## Search over pressure for a chosen lattice thermal conductivity at 300 K of BaF2 (fluorite)

At which pressure does the lattice thermal conductivity at 300 K of BaF2 (fluorite) come to 14 W/(m K), within 1 W/(m K)? This was determined from PBEsol calculations in GPAW. The available settings are limited to 0, 2, 4, 6 and 8 GPa.

At 0 GPa, a value of 7 W/(m K) is obtained. 2 GPa was taken next, giving 10 W/(m K). This follows because the first run, made at an extreme setting, was too low, so only settings on one side were left.

A straight line through the last two runs reaches the target at about 4.7 GPa. The nearest available setting is 4 GPa, which gives 14 W/(m K). That lies within the tolerance, and no further runs were needed.

The table below lists every run mentioned above, in the sequence in which the runs were made.

| pressure (GPa) | lattice thermal conductivity at 300 K (W/(m K)) |
|---|---|
| 0 | 7 |
| 2 | 10 |
| 4 | 14 |